### Screening crystals of space group P6_3 for a target electronic permittivity

Here is how I searched 9 crystals of space group P6_3 for an electronic permittivity of 2.7, within 0.1. The runs used PBEsol in VASP, one candidate at a time. Earlier calculations give the band gap for each candidate:

| candidate | band gap (eV) |
|---|---|
| LiS3I | 1.739 |
| KAlSiO4 | 4.529 |
| YH3O3 | 3.998 |
| KGaSnO4 | 2.281 |
| CsNaBeF4 | 6.375 |
| RbNaBeF4 | 6.272 |
| LuH3O3 | 3.781 |
| KGaGeO4 | 3.180 |
| LaH3O3 | 3.958 |

I chose by band gap. In earlier results for crystals of space group P6_3, crystals with a larger band gap mostly have a lower electronic permittivity.

First up was LiS3I. The result was 5.2. The value was too high, so the next candidate needed a larger band gap. RbNaBeF4 has 6.272 eV. Its result was 1.8. A straight line through the last two results puts the target at a band gap of about 5.072 eV. Of those left, KAlSiO4 comes nearest, at 4.529 eV. It gave 2.5. The last two results, on a straight line, call for a band gap near 4.031 eV. Among the remaining crystals, YH3O3 is closest with 3.998 eV. Its result was 3.5. The search came up empty after four runs. For a target of 2.7, the results and the search rule say the band gap should lie between 3.998 eV and 4.529 eV. No untried candidate does. KAlSiO4 was the closest, at 2.5.